This search looks for the pressure that gives Ca2ZrTiO6 (P4/mmm) a volume per atom of 12.834 Å³. The tolerance is 0.030 Å³. Each run uses rigid-ion Morse in LAMMPS. The search is limited to 0, 3, 6 and 9 GPa. Runs cannot be made at any other setting.

First run: at 9 GPa, the value is 12.280 Å³.
So far the result is too low. Since pressure lowers the volume per atom, the search moves to 6 GPa. That run gives 12.451 Å³.
A linear estimate from the last two runs points to about -0.7 GPa. The closest setting that can be used is 0 GPa. The result there is 12.840 Å³.
This is within the tolerance. The search ends.